**The share of Ni replaced by Co at which Ta2Ni (I4/mcm) has the wanted lattice parameter a**

I looked for the share of Ni replaced by Co at which the lattice parameter a of Ta2Ni (I4/mcm) hits 6.208 Å (tolerance 0.001 Å), using PET-OMat-S in UPET. Runs are only available at 0, 6.25, 12.5 and 25 %.

A first run at 6.25 % gives 6.215 Å. That is too high, and one run doesn't tell which way to go, so I tried 12.5 %: 6.208 Å. 6.208 Å at 12.5 % is close enough to 6.208 Å. That took two runs.